**Search among crystals that contain hydrogen for a specified value of the minimum direct gap**

Calculations with PBEsol in FLEUR MaX-R8.1 are used to find, among 12 crystals that contain hydrogen, a crystal whose minimum direct gap equals 0.42 eV to within 0.10 eV. Only one candidate is calculated at a time. The structures used here were obtained from a previous relaxation with r2SCAN.

The candidates are listed below together with their mean atomic masses, which are known in advance.

```
candidate         mean atomic mass (u)
Li2PtH6 (Fm-3m)                  23.89
Na2PtH6 (Fm-3m)                  27.46
SrAlSnH (P3m1)                   58.58
Mg2FeH6 (Fm-3m)                  12.28
Rb2CaH4 (I4/mmm)                 30.72
CaH2 (Pnma)                      14.03
SrAlGeH (P3m1)                   47.06
PbHCl (P4/nmm)                   81.22
CsMgBiH6 (P3m1)                  41.36
SrAlSiH (P3m1)                   35.92
AlHO2 (Pa-3)                     15.00
SrGaSnH (P3m1)                   69.27
```

In earlier results for crystals that contain hydrogen, the mean atomic mass and the minimum direct gap mostly change in opposite directions. This relation, limited to crystals that contain hydrogen, served as a guide in the search.

For SrAlGeH, the first candidate, the minimum direct gap is calculated to be 1.30 eV. A crystal with a higher mean atomic mass is required because the result lies above the target. SrAlSnH, with a mean atomic mass of 58.58 u, is calculated next and gives 1.22 eV. This result is too high, so a crystal with a higher mean atomic mass is taken next: SrGaSnH, with a mean atomic mass of 69.27 u. It gives 0.49 eV. This is within the tolerance of the target, 0.42 eV, and this crystal is therefore identified as the one sought. The search ended after three runs.